Calculations with PBE in VASP 6.6.1 are used to find the biaxial strain in the (001) plane at which Fe3Co2Ni (Cmmm) has a strain normal to the plane of 3.2 %, within 0.4 %. Runs are available only at the following settings: -2, -1, +1 and +2 %.

The search starts at +2 %, where the result is -3.6 %.

It is known that a crystal that is stretched in a plane usually gets thinner across it. As the value so far is too low, +1 % is the appropriate next setting. It yields -1.8 %.

From the last two runs, a linear estimate places the target at about -1.8 %. At -2 %, the nearest setting available, the result is 3.4 %.

This is within the tolerance of the target, and the search ends after three runs.